Selecting from crystals that contain yttrium by shear modulus

The task is to find, among 8 crystals that contain yttrium, a crystal whose shear modulus is 14.5 GPa, to within 2.0 GPa. Each candidate is calculated in turn with HSE06 in the unnamed code. The following table shows the mean nearest-neighbour distance of the candidates, as found in earlier calculations.

| candidate | mean nearest-neighbour distance (Å) |
|---|---|
| YCuO2 (R-3m) | 1.935 |
| Y2TaP3O (Immm) | 2.399 |
| Y2S3 (P-3m1) | 2.721 |
| Y2O3 (P-3m1) | 2.264 |
| CaYFe2O5 (P4/mmm) | 2.091 |
| Y2Se3 (P-3m1) | 2.834 |
| Y3MgO (Pm-3m) | 2.616 |
| SrYFe2O5 (P4/mmm) | 2.105 |

Earlier results for crystals that contain yttrium show that those with a larger mean nearest-neighbour distance mostly have a lower shear modulus, and this guides the choice of candidates.

Our first choice is SrYFe2O5, and its shear modulus turns out to be 73.1 GPa. This is too high, so a crystal with a larger mean nearest-neighbour distance comes next: Y2Se3, with 2.834 Å. It gives 12.9 GPa. Y2Se3 meets the target with 12.9 GPa. The search took two runs.